The task is to find, among 14 crystals of three elements, a crystal whose longitudinal speed of sound is 5.607 km/s within 0.100 km/s. We use SevenNet-0 in SevenNet and calculate one candidate after the other. We start from the mean nearest-neighbour distance of each candidate, which earlier calculations provide. The values are collected below.

```
candidate         structure  mean nearest-neighbour distance (Å)
Ca3SnO                Pm-3m                                 2.62
VMn2Sn              Heusler                                 2.61
SnPb6Se7                R-3                                 3.08
Si4Ge5Sn                 Cm                                 2.44
Zr3HfO8                R-3m                                 2.21
ScNi2Ge2             I4/mmm                                 2.47
CaRuO3     cubic perovskite                                 2.13
NbMoN2                 Pmm2                                 2.21
Mn2CdO4              I4_1/a                                 2.01
Mn3FeIr12             Im-3m                                 2.68
Ni3IrSi8               Cmmm                                 2.35
SrMgO4               P2_1/c                                 1.76
B2SbAs                P-4m2                                 2.15
Re2SiGe                P2_1                                 2.42
```

For crystals of three elements, a larger mean nearest-neighbour distance mostly goes with a lower longitudinal speed of sound, according to earlier results. This helps us decide which candidate to try.

Our first run is for Zr3HfO8, which gives 7.074 km/s. Too high. Next is VMn2Sn, whose mean nearest-neighbour distance is larger, at 2.61 Å. Its result is 5.585 km/s. This is within the tolerance, so this crystal is the one we were looking for.